# Biaxial strain in the (100) plane and the minimum direct gap of BiI (C2/m)

The target was a minimum direct gap of 1.181 eV, within 0.020 eV, for BiI (C2/m), to be reached by choosing the biaxial strain in the (100) plane. The calculations were done with HSE06@PBE in GPAW 26.7.0. Relaxed structures were taken from prior r2SCAN+D3(BJ) calculations. Runs were possible only at 0, +1.2, +2.4 and +3.6 %.

The starting point was +3.6 %, where the value came out as 0.732 eV. Because the first run had already used an extreme setting and its value was too low, the search could only move in one direction. The next run used +1.2 %, which gave 1.009 eV. A straight line through the last two runs reached the target at about -0.3 %. The nearest available setting was 0 %, which gave 1.180 eV. The result matched the target of 1.181 eV within the tolerance, and no further runs were made.